This memo tracks a search through 11 crystals of space group R32 for a band gap of 1.148 eV, within 0.100 eV. Each candidate is run separately with revPBE in SIESTA 5.4.2. Here is the known mean atomic mass for every candidate.

| candidate | mean atomic mass (u) |
|---|---|
| Zn5Sn | 74.3 |
| LaYAl2O6 | 37.8 |
| TaNb2C3 | 67.1 |
| ScGaO3 | 32.5 |
| PbTiO3 | 60.6 |
| Mg2Zn | 38.0 |
| Ta2WN3 | 98.0 |
| AlGaO3 | 28.9 |
| Ta2NbN3 | 82.8 |
| GaInO3 | 46.5 |
| SiPbO3 | 56.7 |

Among crystals of space group R32, those with a higher mean atomic mass mostly have a smaller band gap, judging by earlier results. That shapes which candidate we try. Our first run is on Ta2NbN3, which gives 0.000 eV. We fell short, so the next pick has a lower mean atomic mass. That is TaNb2C3, with 67.1 u, giving 0.000 eV. The result is below target, so a lower mean atomic mass is called for. SiPbO3 has 56.7 u and comes out at 0.950 eV. Below target, so on to GaInO3, where the mean atomic mass is lower (46.5 u). It gives 1.161 eV. That matches the target of 1.148 eV, and the search ends with this crystal.